For Ga3AlN4 (Pm), we look for the share of N replaced by As at which the density comes to 5.33 g/cm³, allowing 0.03 g/cm³ either way. We use PET-OMAD-S in UPET for each calculation. Only the settings 0, 25, 50, 75 and 100 % can be used for the runs, so we have to pick from this list.

For a start, we try 0 %, which gives 5.44 g/cm³. Here is what we know so far: the first run used the end of the range, and its value is too high. The remaining settings all lie on one side of it. Trying 25 % next, we get 5.43 g/cm³. Since the last step helped but fell short, the next run goes further, to 75 %. It gives 5.10 g/cm³. Following a straight line through the last two runs, the target should be at about 40 %. So we try 50 %, the nearest available setting, and get 5.32 g/cm³. This falls within the tolerance, so the search is finished.